## Si2Ge (Imm2): search over biaxial strain in the (001) plane for a target maximum zone-centre phonon frequency without LO shift

I am searching for the biaxial strain in the (001) plane that brings the maximum zone-centre phonon frequency without LO shift of Si2Ge (Imm2) to 469 cm⁻¹, within 1 cm⁻¹. Each run is a PBEsol calculation in VASP. For this, I am restricted to runs at -0.8, 0, +0.8 and +1.6 %.

The first run, at 0 %, gives 479 cm⁻¹. That is too high, and one run does not tell me which way to go, so I made a second run at +0.8 %. It gives 474 cm⁻¹. By a straight line through the last two results, the target lies at about +1.60 %. I ran the nearest setting, +1.6 %, and got 469 cm⁻¹. That matches 469 cm⁻¹ within tolerance. Done.